Using SIESTA with PBE, we searched for the biaxial strain in the (0001) plane that brought the in-plane stress of Ag2Au5 (R-3m) to 2.7 GPa, within a tolerance of 0.3 GPa. Only the settings -1.5, -0.75, +0.75 and +1.5 % were available for the calculations.

The first run, at -1.5 %, gave -3.7 GPa.
The value obtained so far was too low. Since more stretching needs more tensile stress, the search moved to +0.75 %, which gave 1.5 GPa.
A linear estimate based on the last two runs gave about +1.27 %, and the next calculation was made at the nearest setting, +1.5 %. It gave 2.5 GPa.
This value fell within the tolerance, so the search was concluded after three runs.